# Choosing one of the crystals that contain silicon by its density

In this part I wanted to find out which of 11 crystals that contain silicon has a density of 7.3 g/cm³, within 0.2 g/cm³. I calculated the density for one candidate at a time with MACE-MPA-0 in MACE. Before calculating anything, I listed the known mean atomic mass of every candidate.

```
candidate,mean atomic mass (u)
HfTa2Si6 (C222),78.77
HfSiO4 (Ima2),45.10
CoNiRu2Si8 (R3m),45.37
Si2SnPbO8 (Imm2),42.51
HfSi2GeO8 (Pmm2),36.27
Na2MgSi2O6 (R-3),20.22
SiGe2 (I-4m2),57.78
SiCO4 (Cc),17.35
HfSi4C5 (Imm2),35.09
SiPbC2 (P-4m2),64.83
Mn2RuSi (F-43m),59.76
```

For crystals that contain silicon, earlier results suggest that the density is mostly higher when the mean atomic mass is higher. I used this rule to pick candidates. I started with HfSi2GeO8, which gave 6.3 g/cm³. Since the result was below the target, I moved to a higher mean atomic mass and tried HfSiO4 (45.10 u), which gave 2.9 g/cm³. With HfSiO4, the search moved away from the target instead of closer, so the mean atomic mass is not all that counts. I still went on with the search. Because the result was too low, I looked for a higher mean atomic mass and chose HfTa2Si6 at 78.77 u. I got 8.7 g/cm³. A linear estimate from the last two results pointed to a mean atomic mass of about 70.64 u. I picked SiPbC2, with 64.83 u, as the closest remaining crystal and obtained 7.4 g/cm³. This crystal matches the target of 7.3 g/cm³ within the tolerance, which ended my search.